The aim is to locate the pressure for which KI (rock salt) has a change in volume per atom of -13.00 %, accurate to 0.70 %, and GPAW calculations at the MS2 level serve this purpose. It should be kept in mind that the available settings are limited to 1, 2, 3 and 4 GPa.

The first run, at 4 GPa, gives -17.97 %.
A value that is too low at the very end of the range leaves only the settings on one side to be tried, and the search accordingly moved to 2 GPa, where the result was -11.28 %.
With the target enclosed by the values at 2 GPa and 4 GPa, a run at the intermediate setting 3 GPa follows, giving -14.95 %.
The target of -13.00 % falls between the results for 2 GPa and 3 GPa, two neighbouring settings, and since neither is within the tolerance, the search concluded without a match. The closest result is that of 2 GPa, at -11.28 %, while a straight line between the two points meets the target at about 2.5 GPa.

The runs described above are collected in the following table in the order in which they were carried out.

```
pressure (GPa)  change in volume (%)
4                             -17.97
2                             -11.28
3                             -14.95
```